## Finding the pressure at which Pb2SeS (P4/mmm) reaches a wanted lattice parameter c

We look for the pressure at which Pb2SeS (P4/mmm) has a lattice parameter c of 6.068 Å (to within 0.007 Å), using SevenNet-0 in SevenNet. Runs can be performed at 0, 1, 2, 3 and 4 GPa, but not at any intermediate setting.

The first calculation, at 0 GPa, yields 6.113 Å. So far the value is too high. We know that pressure usually shortens the lattice parameters, so the search continues with 1 GPa and obtains 6.071 Å. That result meets the target of 6.068 Å within the tolerance, and we stop after two runs.